We seek, among 9 crystals of three elements, one with a band gap of 1.17 eV (tolerance 0.10 eV). Candidates are calculated one by one with HSEsol in VASP 6.6.1. All structures were first relaxed using PBE+D3(BJ).

The candidates are listed below with their mean atomic mass, which is known beforehand.

\begin{tabular}{lr}
\hline
candidate & mean atomic mass (u) \\
\hline
Pt3Se5S (P3m1) & 112.46 \\
KH2N (P4\_2/ncm) & 13.78 \\
MoTeSe (R3m) & 100.84 \\
SnSeS (P1) & 76.58 \\
Ga4TeSe3 (P2/m) & 80.43 \\
BiSbTe3 (P2\_1/m) & 142.71 \\
HfTiS4 (P2/m) & 59.10 \\
LiH2N (P4\_2/ncm) & 5.74 \\
MoTeS (P6\_3mc) & 85.20 \\
\hline
\end{tabular}

For crystals of three elements, earlier results show the band gap is mostly smaller where the mean atomic mass is higher. That points the way. Starting with MoTeSe, the calculated band gap is 0.97 eV. The value is too low. Moving to a lower mean atomic mass, MoTeS (85.20 u) gives 0.78 eV. Against expectation, MoTeS moved away from the target. The mean atomic mass is therefore not decisive on its own. The search continues. Since the value falls short of the target, we choose a lower mean atomic mass: SnSeS (76.58 u), which gives 1.36 eV. From the last two results, a straight line places the target at about 79.40 u in mean atomic mass. We take Ga4TeSe3 (80.43 u) and obtain 1.24 eV. That matches the target within the tolerance, and the search is complete after four runs.